We now ask which of 11 crystals of three elements has a transverse speed of sound of 5.9 km/s, within 0.1 km/s. The transverse speed of sound is calculated with SevenNet-l3i5 in SevenNet 0.13.0, one candidate at a time. Each candidate comes with a known mean atomic mass, listed here.

```
candidate	structure	mean atomic mass (u)
Ir2SiGe	Pmn2_1	121.29
FeRu2Sn	Heusler	94.17
MgSc2O4	R3m	25.46
In2CO	R-3m	64.41
Si7GeC8	P3m1	22.83
W2MoSi6	C222	70.24
AlNiRu2	Heusler	71.95
FeSnPb	Ima2	127.25
Hf4TiC5	R-3m	82.19
TaV3B4	P-1	47.13
LuNbO4	P2_1	55.31
```

To choose among the candidates, we use a trend seen in earlier results for crystals of three elements: those with a higher mean atomic mass mostly show a lower transverse speed of sound.

The calculation for MgSc2O4 comes first and gives 4.1 km/s. The result is below the target. We therefore choose a candidate with a lower mean atomic mass, namely Si7GeC8 at 22.83 u, and obtain 5.9 km/s. So Si7GeC8 is the crystal we were looking for, with a value of 5.9 km/s. It took two runs to find it.